**Finding the strain along the line at right angles to a shortest lattice vector under uniaxial stress that gives GeSnS2 (single layer) a prescribed electron affinity**

For GeSnS2 (single layer), the electron affinity depends on the strain along the line at right angles to a shortest lattice vector under uniaxial stress. The aim is to find the setting that gives 3.976 eV within a tolerance of 0.006 eV, and rev-vdW-DF2 calculations in VASP 6.6.1 are used for this. Calculations can be carried out at the following settings only: -1.5, -0.75, 0, +0.75 and +1.5 %.

A starting value of 4.006 eV is obtained at 0 %.

This is too high, and from a single run the direction of the next step cannot be known. A second run is therefore made at +0.75 %, giving 4.034 eV.

From a linear estimate based on the last two results, the target should be reached near -0.80 %. The run is therefore made at -0.75 %, the closest setting available, and 3.974 eV is obtained.

The target of 3.976 eV is thus met within the tolerance, and the search is complete after three runs.

A summary of all runs is given in the following table, arranged in the order in which they were made.

```
strain (%),electron affinity (eV)
0,4.006
0.75,4.034
-0.75,3.974
```